This work finds, by MACE-MPA-0 calculations with MACE, the biaxial strain in the (11-20) plane for which the density of ZnCoTe2 (P3m1) equals 5.94 g/cm³ to within 0.01 g/cm³. Within this study, simulations are restricted to -1.5, -0.75, 0, +0.75 and +1.5 %.

A first calculation at 0 % returns 5.89 g/cm³. At this stage the result is too low. It is known that stretching a crystal usually lowers its density. The search therefore moves to -1.5 %, which yields 5.98 g/cm³. Following a straight line through the latest pair of runs points to roughly -0.83 %. The calculation at -0.75 % returns 5.93 g/cm³. Agreement with the target of 5.94 g/cm³ is within the tolerance, which concludes the search after three runs.